Adjusting the biaxial strain in the (110) plane to set the band gap of KMgF3 (cubic perovskite)

We sought the biaxial strain in the (110) plane at which KMgF3 (cubic perovskite) had a band gap of 6.85 eV, within 0.01 eV, and answered the question with PBE in SIESTA 5.4.2. Calculations could be performed at -1, -0.5, 0, +0.5 and +1 %, and at these settings alone.

At 0 %, the first calculation yielded 6.83 eV. The value was too low. Since one run alone did not indicate the direction, a second one followed at −1 %, giving 6.93 eV. With the target between the values at −1 % and 0 %, the search continued at −0.5 %, in between, where it gave 6.88 eV. Although the target of 6.85 eV lay between the results of the adjacent settings −0.5 % and 0 %, neither result fell within the tolerance. 0 % came closest, giving 6.83 eV. Interpolating linearly between the two results, the target would have been reached at about −0.20 %.

The runs described above are listed in the table below in the order in which they were carried out.

| strain (%) | band gap (eV) |
|---|---|
| 0 | 6.83 |
| −1 | 6.93 |
| −0.5 | 6.88 |